## Search over biaxial strain in the (11-20) plane for a target density of ZnTe (P6_422)

The task is to find the biaxial strain in the (11-20) plane at which the density of ZnTe (P6_422) reaches 6.260 g/cm³, within 0.010 g/cm³. This is determined by calculations with SevenNet-0+D3(BJ) in SevenNet 0.13.0. Calculations are available only at the following settings: -2.4, -1.2, 0, +1.2 and +2.4 %.

The first run, at 0 %, gives 6.324 g/cm³. So far the value is too high. It is known that stretching a crystal usually lowers its density. The next setting is therefore +2.4 %, which gives 6.189 g/cm³. A straight line through the last two runs reaches the target at about +1.1 %. The nearest available setting is +1.2 %, which gives 6.255 g/cm³. The deviation from the target is within the tolerance, which ends the search.

A complete list of the runs, in order of execution, follows.

| strain (%) | density (g/cm³) |
|---|---|
| 0 | 6.324 |
| 2.4 | 6.189 |
| 1.2 | 6.255 |